Objective: identify which of 10 crystals of four elements has an effective electron mass of 0.89 mₑ, within 0.03 mₑ. The effective electron mass is calculated for one candidate at a time with LDA in VASP. Table: minimum direct gap of each candidate, taken from earlier calculations.

```
candidate,structure,minimum direct gap (eV)
MgGe2SnO7,C2,2.734
ScAl2GaN4,P3m1,2.905
Zr2SnPbO6,Pmm2,1.664
Ba4Sn5PbO15,P4/mmm,1.770
ZnCd3Te2Se2,Cmm2,0.448
TaInGe2O6,Fm-3m,1.632
Na2Li2TeSe,P4mm,2.020
MgZn4HgS6,R3m,0.964
KTi2AlO6,Amm2,3.151
ScGa2PO7,Cm,4.123
```

For crystals of four elements, earlier results indicate that minimum direct gap and effective electron mass mostly rise together: a larger minimum direct gap goes with a larger effective electron mass. This relation is used to select candidates.

The search begins with KTi2AlO6, which gives 2.10 mₑ. The value is too high. MgZn4HgS6, with its smaller minimum direct gap of 0.964 eV, is calculated next and yields 0.16 mₑ. Assuming a linear relation between the last two points gives 1.787 eV. The remaining candidate closest to this in minimum direct gap is Ba4Sn5PbO15 (1.770 eV). Its value is 0.21 mₑ. Below target. Selecting a larger minimum direct gap: ScAl2GaN4, minimum direct gap 2.905 eV, result 0.88 mₑ. The search is complete: the crystal sought has been identified after four runs.